Among 10 crystals of space group Cmc2_1, one with a band gap of 0.365 eV, within 0.060 eV, is sought. Calculations with PBE in GPAW 26.7.0 are run one candidate at a time.

The table below gives the mean atomic mass of each candidate, which is already known.

```
candidate,mean atomic mass (u)
PdPt2Se3,122
Zn3TeO2,59
ScIn2N3,53
CuAu2Sn3,136
Ge3N2O3,37
ZrGeTe4,112
PdPt2Te3,147
K3SbS4,46
CuGeO2,42
PdPt2S3,99
```

Among crystals of space group Cmc2_1, a higher mean atomic mass mostly goes with a smaller band gap. This follows from earlier results and guides the search.

The first candidate is ScIn2N3. Its band gap comes out at 1.510 eV. The value exceeds the target. ZrGeTe4, whose mean atomic mass is higher at 112 u, is calculated next. It gives 0.399 eV. The result for ZrGeTe4 is 0.399 eV, which meets the target of 0.365 eV. The search needed two runs.